The target is a volume per atom of 27.240 Å³ ± 0.060 Å³ for InP (zinc blende). The biaxial strain in the (110) plane is varied and each setting is evaluated with GFN1-xTB in tblite. Calculations are available only at the following settings: -2, -1, 0, +1 and +2 %.

Starting at 0 %, the calculation returns 26.662 Å³. The current value is too low. Since stretching a crystal usually gives it more volume, the next run uses +1 % and gives 26.960 Å³. The linear estimate is +1.9 %. The nearest setting, +2 %, is calculated next and gives 27.273 Å³. As this is within tolerance of the target value, no further runs are needed.